Finding the pressure at which GeSnTe2S2 (Pm) has the desired lattice parameter a

This search concerns GeSnTe2S2 (Pm): which pressure brings its lattice parameter a to 5.8471 Å, within 0.0100 Å? Each run is a calculation with PBE+D3(BJ) in VASP. The runs are restricted to the settings 0, 1.5, 4.5 and 6 GPa. Intermediate values cannot be computed.

The initial run at 0 GPa gives a value of 5.9141 Å. The value obtained is too high. Physically, pressure usually shortens the lattice parameters. The search accordingly proceeds to 1.5 GPa, with a result of 5.8453 Å. The result lies within the tolerance of the target value, so the search is complete after two runs. By interpolation between the runs, the exact value of 5.8471 Å corresponds to about 1.46 GPa.